Candidates are 14 films that contain cobalt. Want density of states near the Fermi level at 0.62 states/eV per atom, within 0.02 states/eV per atom. PBE in VASP, one at a time. Each candidate already has a calculated mean nearest-neighbour distance. The values are below.

| candidate | crystal structure | film | mean nearest-neighbour distance (Å) |
|---|---|---|---|
| FeCo2Ni2(110) | I4/mmm | 5.3 Å | 2.444 |
| Fe3Co2Ni(100) | Cmmm | 3.9 Å | 2.400 |
| AlCoCu(110) | half-Heusler | 7.8 Å | 2.353 |
| Fe2CoNi3(100) | C2 | 8.1 Å | 2.439 |
| SrCoNiAs2(100) | I-4m2 | 6.0 Å | 2.464 |
| CoIrSi4(101) | P4/mmm | 9.6 Å | 2.329 |
| CoSi(110) | CsCl type | 9.8 Å | 2.351 |
| TiCoSi(001) | Pnma | 10.4 Å | 2.363 |
| LiCoO2(110) | P4/mmm | 6.3 Å | 1.893 |
| CoNiSi4(100) | P4/nmm | 7.6 Å | 2.316 |
| HfCo(110) | CsCl type | 8.9 Å | 2.598 |
| CoCu2(001) | I4/mmm | 16.8 Å | 2.493 |
| CoAuAs2S2(100) | P2_1 | 5.9 Å | 2.311 |
| CoAuSi2(100) | Pmn2_1 | 7.0 Å | 2.293 |

Earlier results on films that contain cobalt: mean nearest-neighbour distance and density of states near the Fermi level mostly rise together. A larger mean nearest-neighbour distance usually means a higher density of states near the Fermi level. This guides which candidate to try.

Started with CoIrSi4(101). Got 0.51 states/eV per atom. Too low a result points to a larger mean nearest-neighbour distance, and Fe3Co2Ni(100), at 2.400 Å, is calculated next, yielding 0.88 states/eV per atom. From the last two results, a straight line points to a mean nearest-neighbour distance of about 2.350 Å. Ran CoSi(110) (2.351 Å): 0.61 states/eV per atom. This is the one. We stop here.